At which biaxial strain in the (0001) plane does the density of Li4MnCo3O8 (R-3m) come to 4.90 g/cm³? We accept results within 0.01 g/cm³. The calculations use PBE in the unnamed plane-wave code. Only the following settings are possible for the runs: -3, -2, -1 and 0 %.

The first run is at 0 %. It gives 4.83 g/cm³. The result was too low, so the setting had to change. From physics, stretching a crystal usually lowers its density. This points to -2 %, which gave 4.97 g/cm³.

We draw a straight line through the last two results. It meets the target at about -1.0 %. So we run at -1 %, the closest available setting, and get 4.90 g/cm³. This is within the tolerance, and the search is finished.